# The pressure at which Al3Ga3Bi2Sb3As (Cm) reaches a target change in volume per atom

We search for the pressure that sets the change in volume per atom of Al3Ga3Bi2Sb3As (Cm) to −5.60 % within 0.30 %. Each run uses PBE in GPAW 26.7.0. Calculations are available only at 1.5, 3, 4.5 and 6 GPa.

At 4.5 GPa, the first calculation yields −7.87 %. The first value is too low. To learn which way to move, we run at 3 GPa. This gives −5.66 %. The result −5.66 % at 3 GPa lies within the tolerance. The search ends after two runs.